## Locating the biaxial strain in the (001) plane at which Si4GeC5 (I-4m2) reaches a target band gap

Using LDA in VASP 6.6.1, we look for the biaxial strain in the (001) plane at which the band gap of Si4GeC5 (I-4m2) equals 1.242 eV to within 0.010 eV. For this question the available settings are 0, +0.8, +1.6 and +2.4 %. Intermediate values cannot be run.

The search begins at 0 %, with a result of 1.326 eV. Because the first run already sat at the end of the range and came out too high, every remaining setting lies on one side of it. We therefore continued with +0.8 % and obtained 1.320 eV. We moved in the right direction, but not far enough. The next run is at +2.4 %, further on, and gives 1.129 eV. Drawing a straight line through the last two results, we expect the target at about +1.45 %. The nearest setting we can use is +1.6 %, and it gives 1.242 eV. This meets the target of 1.242 eV within the tolerance, so no further runs are needed.

Below, the same runs are set out in a single table, in the order in which they were carried out.

```
strain (%)  band gap (eV)
0                   1.326
0.8                 1.320
2.4                 1.129
1.6                 1.242
```